# Screening crystals that contain niobium to match a target volume per atom

Which of 12 crystals that contain niobium had a volume per atom of 10.50 Å³, within 0.30 Å³? To find out, we calculated the volume per atom of one candidate at a time, using PET-OMAD-S in UPET.

We already had the mean atomic mass of all candidates, as shown in the table below.

| candidate | structure | mean atomic mass (u) |
|---|---|---|
| TaNbSi | Fmmm | 100.6 |
| NbVN2 | P-6 | 43.0 |
| TiNb7N8 | Pmmm | 50.6 |
| NbIrGe | Pnma | 119.3 |
| NbW7 | Pm-3 | 172.5 |
| Hf2NbC3 | I4/mmm | 81.0 |
| Hf3Nb2Al3 | P6_3/mcm | 100.3 |
| ScHf2Nb | Pmm2 | 123.7 |
| HfNbSi2 | Pmmn | 81.9 |
| NbW2Mo2Si10 | Fmmm | 62.2 |
| NbMoAs2 | Pmm2 | 84.7 |
| HfTi2Nb3N6 | Pmm2 | 53.1 |

From earlier results we knew that, for crystals that contain niobium, the volume per atom mostly rose with the mean atomic mass. So when we needed a larger volume per atom, we looked at candidates with a higher mean atomic mass.

We started with ScHf2Nb. Its volume per atom was 20.78 Å³.

The result was above the target. We therefore picked NbVN2, with a lower mean atomic mass of 43.0 u, and got 9.56 Å³.

From a linear estimate through the last two points, the target lay near a mean atomic mass of 49.8 u. The nearest candidate left was TiNb7N8, with 50.6 u. Its result was 10.38 Å³.

We found our crystal: TiNb7N8, with 10.38 Å³. In total we made three runs.